Calculations with MACE-MPA-0 in MACE, done for one candidate at a time, are used to find which of 11 crystals that contain caesium has a maximum zone-centre phonon frequency without LO shift of 287 cm⁻¹, within 20 cm⁻¹.

The table below lists the bulk modulus of each candidate, taken from earlier calculations.

| candidate | structure | bulk modulus (GPa) |
|---|---|---|
| Cs2AuSbI6 | P4/mmm | 15.51 |
| CsGaRe2O6 | P4/mmm | 147.89 |
| CsSe2O6 | Fd-3m | 99.68 |
| CsNdNi4As4 | C2/m | 56.08 |
| CsMg4As2P | P4/mmm | 20.96 |
| CsScPBr | R3m | 31.76 |
| CsNiP3O9 | R3 | 44.85 |
| CsYNi4As4 | C2/m | 43.82 |
| CsTe2Se6 | R-3m | 18.39 |
| CsAgO | Cmcm | 22.76 |
| Cs4GePb3Br12 | Im-3m | 20.70 |

In earlier results for crystals that contain caesium, those with a higher bulk modulus were mostly the ones with a higher maximum zone-centre phonon frequency without LO shift. This is used to pick the next candidate.

1. For Cs2AuSbI6, the first candidate, the result is 106 cm⁻¹.
2. Too low. Moving to a higher bulk modulus, the next choice is CsYNi4As4 (43.82 GPa), which yields 290 cm⁻¹.

That is close enough to 287 cm⁻¹, so the search stops after two runs.